At which strain along [1-100] under uniaxial stress does the Fermi velocity of MgGeBiP (R3m) come to 6.736 ×10⁵ m/s? The answer is found by calculations with PBE+SOC in SIESTA 5.4.2. A deviation of up to 0.020 ×10⁵ m/s is accepted. PBE was used for an earlier relaxation of the crystal structures. Only the settings -1.6, -0.8, 0, +0.8 and +1.6 % are available for runs.

The starting setting is +1.6 %. The calculated value there is 6.625 ×10⁵ m/s. With 0 %, the second run gives 6.817 ×10⁵ m/s. It is chosen because the first run, made at the end of the range, gave a value that is too low. Only one side of the range was left to search. Fitting a straight line to the last two runs gives an estimate of +0.68 %. The run is made at +0.8 %, the nearest available setting. The result is 6.732 ×10⁵ m/s. This value lies within the tolerance. The search is complete after three runs.